## Ag2GePbO4 (P-3m1): pressure needed for a given volume per atom

At which pressure does the volume per atom of Ag2GePbO4 (P-3m1) reach 14.61 Å³, within 0.05 Å³? r2SCAN calculations in the unnamed plane-wave code answer this. The answer is limited to the computed settings, which are 0, 2, 4 and 6 GPa.

A first calculation at 0 GPa yields 15.25 Å³. The current result is too high, and pressure lowers the volume per atom. The search therefore moves to 2 GPa. This gives 14.91 Å³.

A straight line through the last two runs reaches the target at about 3.8 GPa. The nearest available setting, 4 GPa, gives 14.61 Å³. This satisfies the tolerance. No more settings are tried.